Which share of Pb replaced by Sn gives MgPbSe2 (R-3m) a lattice parameter a of 4.1104 Å, within 0.0010 Å? Runs with PBE in Quantum ESPRESSO 7.5 settle it. Calculations can be done at 0, 33.3, 66.7 and 100 % and at no other setting.

First run: 100 %, result 4.1004 Å.

Starting at the extreme setting left a value that is too low. Every remaining setting lies on one side. The next run uses 66.7 % and gives 4.1098 Å. This meets the target of 4.1104 Å within the tolerance, and the search ends after two runs.